# Which of the crystals that contain silver has the target density?

We look for a crystal with a density of 10.30 g/cm³, give or take 0.20 g/cm³, among 11 crystals that contain silver. The density is computed for one candidate after another, with r2SCAN in the unnamed plane-wave code. The mean atomic mass of each candidate is known beforehand and is shown below.

| candidate | mean atomic mass (u) |
|---|---|
| SrAgO2 (P4/mmm) | 56.9 |
| Ag5PdSn2 (Pmm2) | 110.4 |
| CuAg2Se2C3SN3 (Cm) | 45.6 |
| MgAg2SnSe4 (I-42m) | 84.3 |
| In2Ni3Ag (P-6m2) | 85.6 |
| Na2Ag2TeSe (P4mm) | 78.0 |
| AlCu2Ag (P4mm) | 65.5 |
| Cu2Ag10Sn3Sb (Pm) | 105.2 |
| In2Ag (antifluorite) | 112.5 |
| AgMo (CsCl type) | 101.9 |
| CdCuAgGeTe4 (I-4) | 108.4 |

Among crystals that contain silver, a higher mean atomic mass has mostly gone with a higher density in earlier results. We use that to guide the choice.

Our first calculation is for In2Ni3Ag and gives 8.57 g/cm³. Below the target. AgMo has a higher mean atomic mass, 101.9 u, and gives 10.34 g/cm³. So this is the one, and no further candidates need checking.